Task: find the biaxial strain in the (10-10) plane at which the volume per atom of MgCdSn2O6 (R3) reaches 12.70 Å³, within 0.02 Å³. We answer this with SevenNet-0 calculations in SevenNet. You can run the calculation at -0.75, 0, +0.75 and +1.5 %, but at no other setting.

The first run is at 0 %. It gives 12.60 Å³.

The current value is too low. Because stretching a crystal usually gives it more volume, the next setting is +0.75 %. This run gives 12.71 Å³.

This lies within the tolerance. The search took two runs.